### Finding the strain along [0001] under uniaxial stress that gives GaInCu2O4 (P-3m1) a target mean nearest-neighbour distance

At which strain along [0001] under uniaxial stress does the mean nearest-neighbour distance of GaInCu2O4 (P-3m1) reach 1.919 Å, within 0.002 Å? We answer this with PBEsol calculations in VASP. We can only run the calculation at the following settings: -2, -1, 0, +1 and +2 %.

Our first calculation is at 0 %. It gives 1.899 Å. So far the result is too low. We know that stretching a crystal usually moves its atoms apart, and this tells us which side to move to. The next setting is +2 %, and it gives 1.919 Å. With this, we are within the tolerance of the target, and no further runs are needed.